For PbSe (rock salt), the pressure was sought at which the calculated band gap equals 0.346 eV within 0.005 eV. All runs used PBE in GPAW. At 0, 0.5, 1 and 1.5 GPa, and at no other setting, runs could be performed.

The search begins at 0 GPa, where the result is 0.377 eV. The first run was made at one end of the available range, and its result was too high. Only settings on one side of it therefore remain, and the next run uses 1 GPa, which gives 0.313 eV. A straight line through the last two runs reaches the target at about 0.48 GPa. The nearest available setting is 0.5 GPa, which gives 0.344 eV. With this value inside the tolerance, the search is complete.